**Choice of biaxial strain in the (001) plane for a required volume per atom in Mn3GaN (Pm-3m)**

This memo tracks a search on Mn3GaN (Pm-3m). The biaxial strain in the (001) plane is varied until the volume per atom is 10.002 Å³ within 0.040 Å³. All runs use PBEsol in VASP. The calculations cover -3, -1.5, 0 and +1.5 %. No other settings are available.

At +1.5 %, the first calculation gives 10.725 Å³. The last result was too high. The next step follows because stretching a crystal usually gives it more volume. It is -1.5 %, which gives 10.242 Å³.

A straight line through the last two runs reaches the target at about -3.0 %. The nearest available setting is -3 %. It gives 10.008 Å³. This falls within the tolerance, and the search is done.

All runs are listed below in the order they were made.

| strain (%) | volume per atom (Å³) |
|---|---|
| 1.5 | 10.725 |
| -1.5 | 10.242 |
| -3 | 10.008 |